Target: mean nearest-neighbour distance of Zn3Al2Ge3N8 (Cmm2) equal to 1.881 Å (tolerance 0.001 Å). Varied: pressure. Method: SevenNet-0, SevenNet 0.13.0. Calculations are available only at 0, 2.5, 5 and 7.5 GPa.

Run 1: 5 GPa, result 1.865 Å.

Value so far: too low. Physically, pressure usually brings the atoms closer together. The search therefore moves to 0 GPa, with the result 1.881 Å.

With 1.881 Å at 0 GPa, the target of 1.881 Å is met after two runs.